The task is to find, among 10 crystals that contain antimony, a crystal whose Fermi velocity is 5.0 ×10⁵ m/s within 0.3 ×10⁵ m/s. Each candidate is calculated in turn with WC, using GPAW. The geometries are those obtained by relaxing each crystal with PBE.

For all candidates, the mean atomic mass is known in advance:

\begin{tabular}{lrr}
\hline
candidate & structure & mean atomic mass (u) \\
\hline
CuSbTe2 & R3m & 110.1 \\
Pd2BiSb & P-6m2 & 135.9 \\
AlInSbAs & R3m & 84.6 \\
AgAu2Sb & P-6m2 & 155.9 \\
InNi2Sb & Immm & 88.5 \\
GaInSbP & P3m1 & 84.3 \\
SnPbBiSb & R3m & 164.2 \\
InAlSb2 & R-3m & 96.3 \\
InSb & Pmmn & 118.3 \\
GaInSbP & R3m & 84.3 \\
\hline
\end{tabular}

Earlier results hold a useful trend for crystals that contain antimony. Their Fermi velocities mostly rise with their mean atomic masses, so a higher mean atomic mass points to a higher Fermi velocity, and this guides the choice.

The calculation for InAlSb2, the first candidate, gives 7.6 ×10⁵ m/s. The value exceeds the target. A crystal with a lower mean atomic mass is next, GaInSbP (P3m1) with 84.3 u, and it gives 3.5 ×10⁵ m/s. Linear estimate for the mean atomic mass: about 88.7 u. The nearest remaining candidate, InNi2Sb at 88.5 u, gives 4.8 ×10⁵ m/s. This crystal is the one sought, and the search ends.